I ask which of 9 crystals that contain aluminium has a volume per atom of 15.6 Å³, within 0.2 Å³, and calculate the volume per atom for one candidate at a time with PBE in VASP.

The mean atomic mass of each candidate is already known and is listed below.

```json
[
  {"candidate": "ScAl3Ga2B2N8 (Cm)", "mean atomic mass (u)": 25},
  {"candidate": "Al2Ga3InN6 (Pm)", "mean atomic mass (u)": 38},
  {"candidate": "Sc4AlInN6 (Pmmm)", "mean atomic mass (u)": 34},
  {"candidate": "AlIn2Cu3O6 (C2/m)", "mean atomic mass (u)": 45},
  {"candidate": "Al3GaIn2N6 (Cm)", "mean atomic mass (u)": 39},
  {"candidate": "HfNb2Al6Fe2 (Pmmn)", "mean atomic mass (u)": 58},
  {"candidate": "AlAuC2N4 (C2/m)", "mean atomic mass (u)": 38},
  {"candidate": "LaMn5Al7 (C2)", "mean atomic mass (u)": 46},
  {"candidate": "AlIr (NiAs type)", "mean atomic mass (u)": 110}
]
```

In earlier results for crystals that contain aluminium, crystals with a higher mean atomic mass mostly had a larger volume per atom. I rely on this when picking the next candidate. Beginning with Al3GaIn2N6, I get 12.5 Å³. The result stays under the target, so the next candidate should have a higher mean atomic mass. For HfNb2Al6Fe2, with 58 u, I get 15.6 Å³. The search is complete after two runs, since this is the crystal sought.